Task: find which of 8 point defects in crystals that contain zinc had a substitution energy of 1.238 eV, within 0.060 eV. The substitution energy was calculated with WC in SIESTA, one candidate at a time.

The change in volume per atom of each candidate was already known from earlier calculations:

```
candidate    crystal structure                                                                defect  change in volume (%)
Zn4Cd2SeS5                P3m1                                            Ag-doped, cell of 36 atoms                 -0.95
MgZnO2                    R-3m  Cl-doped, +2.4% biaxial strain in the (0001) plane, cell of 28 atoms                  3.75
ZnCdO2                     R3m                                            Cl-doped, cell of 28 atoms                  3.52
Zn4SeS3                   P3m1                                            Cl-doped, cell of 32 atoms                  2.13
ZnCd2HgSe3S                 Pm                                            As-doped, cell of 32 atoms                 -0.58
Mg3ZnS4                  Pm-3m                                            Ag-doped, cell of 32 atoms                  0.77
Zn2CdS3                   P3m1                                            Sb-doped, cell of 24 atoms                  1.37
Li2ZnSnS4                  I-4                                            Ga-doped, cell of 32 atoms                 -1.71
```

Among point defects in crystals that contain zinc, a larger change in volume per atom had mostly gone with a higher substitution energy in earlier results. The search was steered by this.

A first calculation on Cl-doped MgZnO2 gave a substitution energy of 4.784 eV.

To bring the value down toward the target, a smaller change in volume per atom was tried: Ga-doped Li2ZnSnS4, at -1.71 %, which gave 0.640 eV.

From a straight line through the last two points, the target lay at a change in volume per atom of about -0.92 %. Ag-doped Zn4Cd2SeS5, at -0.95 %, was the closest match left, and it gave 1.297 eV.

The value fell within the tolerance, so the search ended with this crystal.